YH3 (Fm-3m): adjusting biaxial strain in the (001) plane to reach a set volume per atom

This search aimed to find the biaxial strain in the (001) plane that brings the volume per atom of YH3 (Fm-3m) to 8.312 Å³, within 0.007 Å³. All runs used PBEsol in the unnamed code. Calculations could be set up at -2.4, -1.2, 0, +1.2 and +2.4 % and at no other settings.

The first run, at +2.4 %, gave 8.383 Å³.

Because stretching a crystal usually gives it more volume and the last result was too high, the next setting followed directly: +1.2 %. Its run gave 8.313 Å³.

The value was within the tolerance, so we stopped after two runs.